This search concerns SrCaRu2O6 (I-42m): which biaxial strain in the (100) plane gives a mean nearest-neighbour distance of 2.107 Å, within 0.002 Å? Each run is a PBE calculation in VASP. Only the settings -1.5, 0, +1.5 and +3 % are available, so the search is limited to these values.

First setting: 0 %. Result: 2.097 Å. The value so far is too low. Since stretching a crystal usually moves its atoms apart, we move to +1.5 %, which gives 2.108 Å. That result is close enough to the target of 2.107 Å, and we stop after two runs.